The objective is a volume per atom of 32.37 Å³ for ScGeBiTe4 (I-4m2), to within 0.04 Å³, by adjusting the strain along [001] under uniaxial stress. Each run is a PET-MAD-S 1.6 calculation in UPET 0.3.1. Only the following settings can be evaluated: 0, +1, +2 and +3 %.

The first run, at +2 %, gives 32.61 Å³.

The value so far is too high. Since stretching a crystal usually gives it more volume, the next run uses 0 %, which gives 32.07 Å³.

Using a linear estimate from the last two runs, the target lies at about +1.1 %. The nearest available setting, +1 %, gives 32.35 Å³.

This satisfies the tolerance, and the search is concluded.